Selecting a crystal by maximum zone-centre phonon frequency without LO shift among crystals that contain lead

Which of 12 crystals that contain lead has a maximum zone-centre phonon frequency without LO shift of 206 cm⁻¹, within 10 cm⁻¹? The maximum zone-centre phonon frequency without LO shift is calculated with PBE in CP2K 2026.2, one candidate at a time.

From earlier calculations, the volume per atom is known for every candidate:

| candidate | structure | volume per atom (Å³) |
|---|---|---|
| GeSn2Pb5 | Pmm2 | 38.8 |
| ZnPb2S3 | P3m1 | 29.8 |
| Li2InPb | P4/mmm | 21.8 |
| Au2PbSb2 | Cmcm | 32.6 |
| CdPb2Te2Se | P-3m1 | 31.4 |
| HfTiPb2O6 | Pmm2 | 13.8 |
| HgPbS2 | R-3m | 24.3 |
| NbPbO3 | cubic perovskite | 13.8 |
| Pb7Se3S4 | R-3m | 28.3 |
| CdPbSe2 | R3m | 35.1 |
| Ge2SnPb | R3m | 31.9 |
| Al2Pb | antifluorite | 27.8 |

Guiding the choice here is a trend from earlier results for crystals that contain lead, in which a larger volume per atom mostly comes with a lower maximum zone-centre phonon frequency without LO shift.

The first candidate is GeSn2Pb5, with a maximum zone-centre phonon frequency without LO shift of 173 cm⁻¹.

Too low. Next comes CdPbSe2, whose volume per atom is smaller at 35.1 Å³, and it gives 167 cm⁻¹.

The result for CdPbSe2 moved away from the target, against the rule of thumb, so volume per atom is not all that counts. The search goes on. Since the result is too low, Ge2SnPb is chosen for its smaller volume per atom (31.9 Å³). It gives 203 cm⁻¹.

This is within the tolerance of the target, so this crystal is the one sought.